Which share of Si replaced by Ge gives Si2Sn (Cm) the formation energy we want?

For Si2Sn (Cm), the aim is a formation energy of 0.1298 eV/atom, within 0.0040 eV/atom. The question is what share of Si replaced by Ge gets there, and PET-MAD-S 1.6 calculations in UPET answer it. Here the choice is restricted: a run can be set up at 0, 12.5, 62.5, 75 and 100 %, but nowhere else.

Starting at 100 %, the calculation gives 0.0402 eV/atom. With the first run at a limit of the range and its value too low, the remaining candidates all lie on one side. Trying 62.5 % next gives 0.0786 eV/atom.

By a linear estimate from the last two runs, the target lies near 13 %. The run at 12.5 %, the nearest setting available, gives 0.1290 eV/atom. That is within the tolerance, so the search ends after three runs.